The aim of this numerical experiment is to find, among 12 crystals of space group P31m that contain nitrogen, one whose band gap is 2.33 eV within 0.10 eV. The band gap is calculated with PBE in CP2K, one candidate at a time. The structures used here were not relaxed in the present calculations but had previously been relaxed with PBEsol.

Already available for every candidate is the mean atomic mass, listed in the following table.

| candidate | mean atomic mass (u) |
|---|---|
| Al2Ga3InN6 | 38.50 |
| Ga3InBi2N6 | 68.83 |
| Sc6Al3Ga2BN12 | 27.88 |
| In6PN5 | 65.83 |
| Y2Ga3InN6 | 48.82 |
| Sc6Al3GaB2N12 | 25.42 |
| ScAl2Ga3N6 | 32.68 |
| B6PN5 | 13.82 |
| Sc2Ga3InN6 | 41.50 |
| Ga5InN6 | 45.62 |
| Ga3InSb2N6 | 54.30 |
| Ga6AsN5 | 46.94 |

Earlier results for crystals of space group P31m that contain nitrogen show that those with a higher mean atomic mass mostly have a smaller band gap, and this guides the choice of the next candidate.

1. The calculation for Ga3InSb2N6, the first candidate, yields 0.00 eV.
2. To raise the value toward the target, a crystal with a lower mean atomic mass is chosen next: Sc6Al3GaB2N12, at 25.42 u, which gives 2.26 eV.

The calculation for Sc6Al3GaB2N12 gives 2.26 eV, which is within the tolerance, so the search is complete after two runs.